At what strain along [001] under uniaxial stress does the volume per atom of BiSbO4 (Cmmm) come to 14.95 Å³, within 0.01 Å³? The runs below, done with PBE+D3 in CP2K, answer this. I should say that runs are possible at 0, +0.8, +1.6 and +2.4 % and at nothing in between.

The first run was at 0 %, with a result of 14.90 Å³. The value so far is too low. Since stretching a crystal usually gives it more volume, the next setting belongs on the side that corrects this, so I tried +0.8 %, which gives 14.95 Å³. This result is close enough to 14.95 Å³, so no further runs are needed. The search took two runs in total.